The question for LiAgF2 (R-3m) is at which strain along [1-100] under uniaxial stress its mean nearest-neighbour distance reaches 2.030 Å, within 0.002 Å. We answer it with PBE calculations in the unnamed plane-wave code. We can run the calculations at -3, -2, -1 and 0 % and at no other settings.

Our first run is at -2 %. It comes out at 2.039 Å. So far the result is too high. We know that stretching a crystal usually moves its atoms apart, so that points to -3 % as the next setting. It gives 2.029 Å.

Done. At -3 % the result is 2.029 Å, close enough to 2.030 Å, and it took two runs. For the record, an interpolation between runs puts exactly 2.030 Å at about -2.90 %.